At what pressure does ZnS (zinc blende) get a density of 4.09 g/cm³, within 0.01 g/cm³? Calculations with PBE in VASP answer that. Keep in mind that calculations could only be done for 0, 1.5, 3 and 6 GPa.

At 0 GPa, the first calculation comes out at 4.01 g/cm³. The value so far is too low. Since pressure raises the density, the next setting to try is 3 GPa, which gave 4.17 g/cm³. From a linear estimate through the last two runs, the target should be near 1.5 GPa. The closest available setting, 1.5 GPa, gives 4.09 g/cm³. Close enough: the result is within tolerance, and three runs were needed in total.